This section searches for the thickness of a film with (110) faces at which CdTe (zinc blende) has a minimum direct gap of 1.30 eV, within 0.04 eV. The runs use LDA in GPAW 26.7.0 with local orbitals. These calculations start from structures that had already been relaxed with PBE. The data set covers 4.7, 7, 9.4 and 11.7 Å and no intermediate settings.

Starting at 4.7 Å gives a value of 2.03 eV. Starting from an end of the range produced a value that was too high, so all remaining candidates lie on one side. Next in line is 7 Å, with a result of 1.39 eV. Moving the same way, only further, the next run is at 11.7 Å and gives 1.12 eV. Between 7 Å and 11.7 Å the value passes the target. A run at 9.4 Å, in that range, gives 1.29 eV. This is within the tolerance, so the search ends here.

All runs from the description above are collected here in the order of execution.

\begin{tabular}{lr}
\hline
thickness (Å) & minimum direct gap (eV) \\
\hline
4.7 & 2.03 \\
7 & 1.39 \\
11.7 & 1.12 \\
9.4 & 1.29 \\
\hline
\end{tabular}